The task is to find out at which strain along [0001] under uniaxial stress the mean nearest-neighbour distance of LuZn3As2P (P-6m2) equals 2.355 Å, within 0.001 Å, using calculations with LDA in VASP 6.6.1. For this question, the runs are limited to -1, -0.5, 0, +0.5 and +1 %. Other settings cannot be computed here.

For a start, we try 0 %, which gives 2.361 Å. The value so far is too high. Since stretching a crystal usually moves its atoms apart, the next run uses -1 %, and it gives 2.349 Å. A linear estimate based on the last two runs points to about -0.50 %. At -0.5 %, the nearest available setting, the result is 2.355 Å. That is close enough to the target of 2.355 Å, so the search stops here after three runs.